The task is to find, among 11 crystals that contain zirconium, a crystal with an elastic constant C44 of 65.06 GPa, to within 7.00 GPa. Each candidate is calculated separately with PET-OMAD-S in UPET 0.3.1. Before we begin, it helps to see what is known. Earlier calculations give the following formation energies for the candidates.

| candidate | structure | formation energy (eV/atom) |
|---|---|---|
| Zr3TiH8 | I4/mmm | -0.644 |
| ZrIrSi3 | I4mm | -0.623 |
| ZrHf4N5 | I4/m | -1.948 |
| ZrZnCu2S4 | I-42m | -0.813 |
| Mg2ZrTiS6 | R3 | -1.425 |
| ZrNb2Mo3N6 | P3m1 | -0.932 |
| ZrZnH6 | R-3m | -0.065 |
| ZrTi3Ge2 | I4mm | -0.728 |
| ZrHfNbN3 | P3m1 | -1.700 |
| Zr4AlInN2 | P-6m2 | -1.232 |
| Zr4NbN5 | R-3m | -1.814 |

In earlier results for crystals that contain zirconium, crystals with a higher formation energy mostly show a lower elastic constant C44. The choice of candidate follows this trend.

1. We begin with ZrHfNbN3. Its elastic constant C44 comes out as 197.03 GPa.
2. Too high. To bring the value down, we move to a higher formation energy. The next candidate is Zr3TiH8 with -0.644 eV/atom, and it gives 24.34 GPa.
3. Drawing a straight line through the last two results, we expect the target near a formation energy of -0.893 eV/atom. The closest remaining candidate is ZrNb2Mo3N6 at -0.932 eV/atom, and it gives 209.98 GPa.
4. The last two results define a straight line. It reaches the target at a formation energy of roughly -0.707 eV/atom, so we take ZrTi3Ge2, with -0.728 eV/atom. The result is 67.24 GPa.

That is close enough to 65.06 GPa, and the search ends with this crystal.